Which of these 11 crystals of space group R3m has a minimum optical phonon frequency of 46.3 cm⁻¹, within 5.0 cm⁻¹? We find out by running PET-OMat-S in UPET on one candidate at a time. The table below collects the bulk modulus of each candidate, as earlier calculations give it.

```
candidate    bulk modulus (GPa)
ZnCd4Te3S2                 41.4
NiAgAsBr                   55.5
TiNb4CN4                  273.1
Ti3TaCo8                  186.4
Ti4NiPt3Ge4               147.9
MnCd4Te4Se                 37.0
Al4InSb5                   45.1
CoNiPdPtSi8               144.7
AlBSbAs                    76.1
ZrTiVC2                   165.4
ZnSiCS                    124.5
```

Here the bulk modulus helps us. For crystals of space group R3m, earlier results show that a higher bulk modulus mostly means a higher minimum optical phonon frequency, so we pick candidates accordingly.

Our first calculation, for ZrTiVC2, gives a minimum optical phonon frequency of 142.2 cm⁻¹.

That is too high, so we pick a crystal with a lower bulk modulus: MnCd4Te4Se, at 37.0 GPa, which gives 21.2 cm⁻¹.

We take a linear estimate through the last two results: a bulk modulus of about 63.6 GPa. The best match left is NiAgAsBr, at 55.5 GPa, which gives 46.5 cm⁻¹.

Here we find it: this is the crystal we are after.